### Selection of a crystal by maximum zone-centre phonon frequency without LO shift from crystals of three elements

The search concerns 12 crystals of three elements, of which one with a maximum zone-centre phonon frequency without LO shift of 387.0 cm⁻¹ (within 10.0 cm⁻¹) is wanted. Each maximum zone-centre phonon frequency without LO shift is calculated separately with PET-OMat-S in UPET 0.3.1.

For every candidate, the mean atomic mass is already available, as listed below.

| candidate | mean atomic mass (u) |
|---|---|
| Fe2CoPt5 (I4/mmm) | 143.3 |
| NbAl2Co (P4/mmm) | 51.5 |
| HfTaFe4 (P6_3mc) | 97.1 |
| V2Zn5In (C222) | 68.0 |
| Ni4Si3Ge (Pm) | 49.0 |
| B3AsN4 (P-43m) | 20.4 |
| HfNbN (P4/nmm) | 95.1 |
| Ni3IrSi4 (Pm) | 60.1 |
| Fe5Ni3Pt2 (R-3m) | 84.5 |
| Ni2CuAg (Amm2) | 72.2 |
| Si2Ge7Sn3 (Cm) | 76.7 |
| ScZrHf2 (Pmm2) | 123.3 |

It is known from earlier results for crystals of three elements that the maximum zone-centre phonon frequency without LO shift is mostly lower when the mean atomic mass is higher. The search is directed accordingly.

1. A maximum zone-centre phonon frequency without LO shift of 331.7 cm⁻¹ is obtained for the first candidate, HfTaFe4.
2. The value lies below the target. The next candidate, Fe5Ni3Pt2, has a lower mean atomic mass (84.5 u) and yields 237.4 cm⁻¹.
3. With Fe5Ni3Pt2, the search moves away from the target despite the rule of thumb, indicating that the mean atomic mass is not all that counts. Further candidates are considered. As the value is too low, NbAl2Co is calculated next, its mean atomic mass being lower at 51.5 u. The result is 380.2 cm⁻¹.

This crystal is therefore the one sought, and the search is ended.